# Search over biaxial strain in the (0001) plane for a chosen density of MoTeS (R3m)

Calculations with LDA in CP2K are used to find the biaxial strain in the (0001) plane at which MoTeS (R3m) has a density of 6.79 g/cm³, within 0.03 g/cm³. Only the settings -3, -1.5, 0, +1.5 and +3 % are supported for runs.

The first run, at 0 %, gives 6.93 g/cm³. It is known that stretching a crystal usually lowers its density. As the value so far is too high, +1.5 % is the appropriate next setting. It yields 6.80 g/cm³. That lies within the tolerance, which ends the search.